# A crystal with the wanted longitudinal speed of sound among crystals of space group Pm-3m

We looked for a crystal with a longitudinal speed of sound of 5.7 km/s, give or take 0.2 km/s, among 11 crystals of space group Pm-3m. Candidates were calculated one by one with PBEsol in Quantum ESPRESSO. The table below lists the volume per atom of each candidate, as found in earlier calculations.

| candidate | volume per atom (Å³) |
|---|---|
| CsRb3I4 | 50.5 |
| BaCd3F8 | 14.6 |
| TiNb3H8 | 7.5 |
| Na8SeS3 | 23.7 |
| Hf3NbC4 | 11.9 |
| KNa3I4 | 35.7 |
| Ti3NbC4 | 10.2 |
| Ti3InN | 14.3 |
| Zr3NbC4 | 12.2 |
| CdNi3C | 11.0 |
| K4H3Br | 27.4 |

For crystals of space group Pm-3m, earlier results point to a rule: a larger volume per atom usually means a lower longitudinal speed of sound. That guides the choice of candidates.

Starting with KNa3I4, we get 2.7 km/s. Since that is too low, we pick BaCd3F8, whose volume per atom is smaller at 14.6 Å³. Its result is 4.5 km/s. The result is below the target, so the next candidate should have a smaller volume per atom. TiNb3H8, with 7.5 Å³, comes out at 6.7 km/s. The last two results, joined by a straight line, point to a volume per atom near 10.7 Å³. Of the remaining crystals, CdNi3C fits best (11.0 Å³). Its result is 5.8 km/s. This crystal is the one we were after, and the search ends.